Biaxial strain in the (111) plane required for a given volume per atom of AlNi (CsCl type)

This section determines the biaxial strain in the (111) plane required for AlNi (CsCl type) to reach a volume per atom of 11.085 Å³ within 0.030 Å³. All runs were performed in LAMMPS at the EAM level. Of all conceivable settings, runs are possible only at -1.6, -0.8, 0, +0.8 and +1.6 %.

The first setting tested was 0 %, giving 11.357 Å³. As the result is too high and stretching a crystal usually gives it more volume, the search was moved accordingly. With −1.6 %, 11.090 Å³ was obtained. This is within the tolerance of the target, and the search was ended after two runs.